Finding a crystal of a chosen band gap among crystals of space group I4_1/amd

Target: a band gap of 1.975 eV, within 0.200 eV, among 14 crystals of space group I4_1/amd. Each candidate is calculated in turn with PBE in the unnamed plane-wave code. The candidates and their mean nearest-neighbour distance, taken from earlier calculations:

<table>
<tr><th>candidate</th><th>mean nearest-neighbour distance (Å)</th></tr>
<tr><td>CaFe2Te4</td><td>2.73</td></tr>
<tr><td>MgWO4</td><td>1.83</td></tr>
<tr><td>SnO2</td><td>2.09</td></tr>
<tr><td>CaWO4</td><td>1.89</td></tr>
<tr><td>CaFe2S4</td><td>2.38</td></tr>
<tr><td>BaSrAg4As4</td><td>2.84</td></tr>
<tr><td>DyAgO2</td><td>2.33</td></tr>
<tr><td>CaMnSe2</td><td>2.80</td></tr>
<tr><td>CeSnO4</td><td>2.02</td></tr>
<tr><td>NdAgO2</td><td>2.38</td></tr>
<tr><td>HfSiO4</td><td>1.72</td></tr>
<tr><td>GdVO4</td><td>1.83</td></tr>
<tr><td>ScPO4</td><td>1.66</td></tr>
<tr><td>CaFe2Se4</td><td>2.52</td></tr>
</table>

The choice was guided by earlier results for crystals of space group I4_1/amd: where the mean nearest-neighbour distance is larger, the band gap is mostly smaller.

A first calculation, for CaFe2Te4, gives 0.000 eV.

Too low. Next comes DyAgO2, whose mean nearest-neighbour distance is smaller (2.33 Å). Result: 0.000 eV.

Since the last value falls short of the target, a candidate with a smaller mean nearest-neighbour distance is chosen. CaWO4 (1.89 Å) gives 4.406 eV.

From a straight line through the two latest results, a mean nearest-neighbour distance of about 2.13 Å is expected to meet the target. SnO2, with 2.09 Å, is nearest among the remaining ones. Result: 1.319 eV.

A straight line through the last two results puts the target at a mean nearest-neighbour distance of about 2.05 Å. Of those left, CeSnO4 comes nearest (2.02 Å) and gives 1.564 eV.

No crystal was found after five runs. A mean nearest-neighbour distance between 1.89 Å and 2.02 Å is indicated by the results and by the rule that guided the search. No untried candidate lies in this interval. The nearest value obtained was 1.564 eV, for CeSnO4.